To find the biaxial strain in the (100) plane giving Si3Ge3N8 (Pm) a minimum direct gap of 3.13 eV (tolerance 0.02 eV), a series of PBE calculations was run in GPAW 26.7.0. Runs are limited to -2.4, -1.2, 0, +1.2 and +2.4 %.

The search starts at 0 %, with a result of 3.05 eV.

Too low. With a single point the direction is undetermined, so -1.2 % is tried next and gives 3.13 eV. This is within the tolerance, and the search ends.